This section determines the pressure for which HfO2 (P4_2/nmc) attains a lattice parameter a of 3.515 Å, to within 0.002 Å, using PBEsol calculations in Quantum ESPRESSO. For this question, the available settings are 0, 4, 8 and 12 GPa. Runs at any setting in between cannot be made.

The search begins at 0 GPa, where the result is 3.565 Å. So far the value is too high. Since pressure usually shortens the lattice parameters, the next setting should lie on the side that corrects this, and 4 GPa was chosen. It gave 3.547 Å. A linear estimate from the last two points puts the target at roughly 11.1 GPa. The next run is therefore made at 12 GPa, the nearest available setting, and gives 3.515 Å. This is close enough to the target to end the search, which took three runs in total.